Search over biaxial strain in the (001) plane for a chosen minimum direct gap of ZrSi4GeN8 (Pm)

At which biaxial strain in the (001) plane does the minimum direct gap of ZrSi4GeN8 (Pm) reach 4.58 eV, within 0.03 eV? I answer this with PBE0@PBE calculations in GPAW 26.7.0. The geometries come from a prior relaxation carried out with PBE. In this workflow I am limited to the settings -3.6, -2.4, -1.2 and 0 %.

I start at 0 %, which gives 4.72 eV.

Because the first run, at the end of the range, gave a value that was too high, I could only move in one direction. I chose -1.2 % and obtained 4.58 eV.

At -1.2 %, the result is 4.58 eV, which meets the target. The search took two runs.